### Finding the share of Zn replaced by Mg that gives Zn3CdTe2Se2 (Cmm2) a target band gap

Here the goal is a band gap of 0.6 eV for Zn3CdTe2Se2 (Cmm2), to within 0.1 eV, by adjusting the share of Zn replaced by Mg. I did the calculations with PBE in VASP. For this I'm restricted to runs at 0, 33.3, 66.7 and 100 %.

First I tried 33.3 %. That gives 0.9 eV. That is too high, and one run doesn't tell me which way to go, so I made a second run at 0 %. It gives 0.6 eV. That falls inside the tolerance, and the search took two runs in total.